To find the pressure that gives TiCu (WC type) a lattice parameter a of 2.65 Å within 0.01 Å, I ran r2SCAN calculations in VASP 6.6.1. The setup allows runs at 0, 1.5, 3 and 4.5 GPa and at no other settings.

At 0 GPa, the first run gives 2.69 Å. The value so far is too high. Since pressure usually shortens the lattice parameters, the next run was 1.5 GPa, which gave 2.68 Å.

The value moved toward the target but did not reach it. At 3 GPa, further along, it is 2.67 Å. Since the last step helped but not enough, the next setting is 4.5 GPa, which gives 2.65 Å. That is close enough to 2.65 Å, so no further runs are needed.